**Search over strain along [010] under uniaxial stress for a wanted volume per atom of Nb7V (P2/m)**

The question was which strain along [010] under uniaxial stress gave Nb7V (P2/m) a volume per atom of 17.668 Å³, within 0.010 Å³. It was answered with calculations using GFN1-xTB in tblite 0.8.0. Only the settings 0, +0.8, +1.6 and +2.4 % were available for the runs.

The first run, at 0 %, gave 17.608 Å³. At this point the result was too low. It is known that stretching a crystal usually gives it more volume. The search therefore moved to +1.6 %, which gave 17.732 Å³.

Following a straight line through the last two points, the target was expected at about +0.77 %. The next run, at +0.8 %, gave 17.667 Å³. This was within the tolerance of the target, and the search ended after three runs.